An elastic constant C33 of 152 GPa, within 7 GPa, was sought among 14 crystals that contain aluminium by calculating one candidate at a time with MACE-MPA-0 in MACE.

The formation energy of each candidate, as known from earlier calculations, is listed in the following table.

| candidate | structure | formation energy (eV/atom) |
|---|---|---|
| TaNbAl2Fe4 | R-3m | −0.40 |
| AlPd8 | I4/mmm | −0.30 |
| Al5Co2PtRu2 | P4mm | −0.71 |
| Al2In4PN5 | P3m1 | −0.29 |
| MgAl3GaCuO8 | R3m | −2.56 |
| LuAl5 | P6/mmm | −0.11 |
| Al2Ga2Pd7 | P-6m2 | −0.62 |
| Al2CoAg | P4mm | −0.12 |
| SrTiAl2O6 | P-3m1 | −2.92 |
| NbAlCoCu | P4mm | −0.26 |
| MgAl2PbO6 | P4/mmm | −2.11 |
| LaSc2AlO6 | R32 | −3.33 |
| Al4CoNi | P4/nmm | −0.37 |
| AlGa2P3 | P3m1 | −0.50 |

The selection was guided by earlier results for crystals that contain aluminium, in which a higher formation energy is mostly accompanied by a lower elastic constant C33.

1. A value of 177 GPa was obtained for the first candidate, LaSc2AlO6.
2. As the value exceeded the target, SrTiAl2O6, whose formation energy is higher at −2.92 eV/atom, was calculated next and gave 306 GPa.
3. Against the rule of thumb, SrTiAl2O6 led away from the target. The formation energy is thus not the sole factor, and further candidates were considered. As the value exceeded the target, Al5Co2PtRu2, whose formation energy is higher at −0.71 eV/atom, was calculated next and gave 321 GPa.
4. The result for Al5Co2PtRu2 moved away from the target, contrary to the rule of thumb, so the formation energy does not alone determine the outcome. The search was continued. A crystal with a higher formation energy was needed after this high value, and LuAl5, at −0.11 eV/atom, was calculated, giving 133 GPa.
5. By a linear estimate from the two latest results, the target corresponds to a formation energy of about −0.17 eV/atom. The closest remaining candidate, Al2CoAg at −0.12 eV/atom, yielded 147 GPa.

Since the result corresponds to the target of 152 GPa, this crystal was taken as the one sought.